Among 10 indium-doped crystals, we look for one that reaches a substitution energy of -1.32 eV, within 0.10 eV, calculating each candidate with PBEsol in VASP 6.6.1.

The table below lists the change in volume per atom of every candidate, taken from earlier calculations.

```
candidate  crystal structure                                                                defect  change in volume (%)
Si4Ge3Sn                P3m1                                            In-doped, cell of 32 atoms                  -0.2
MgSnSb2                  R3m                                            In-doped, cell of 28 atoms                  -0.1
MgGa3Ni4                R-3m                                            In-doped, cell of 32 atoms                   1.7
ZnSe             zinc blende                                            In-doped, cell of 32 atoms                   2.8
NaSn5                P-42_1m                                            In-doped, cell of 24 atoms                   0.2
GeSn3O8                 Cmmm                                            In-doped, cell of 24 atoms                   1.4
TiS2                I4_1/amd                                            In-doped, cell of 24 atoms                   3.7
TlPt5Si               P4/mmm  In-doped, +2.25% biaxial strain in the (001) plane, cell of 28 atoms                  -0.4
AlNiCu                  I4mm                                            In-doped, cell of 27 atoms                   2.3
BN               zinc blende                                            In-doped, cell of 54 atoms                   5.2
```

The choice follows a trend from earlier results for indium-doped crystals: those with a larger change in volume per atom mostly have a higher substitution energy.

The search starts with In-doped BN, whose substitution energy comes out as 10.14 eV.

Too high, so we pick a crystal with a smaller change in volume per atom, namely In-doped TlPt5Si at -0.4 %. It yields -1.36 eV.

This crystal is therefore the one the search looks for.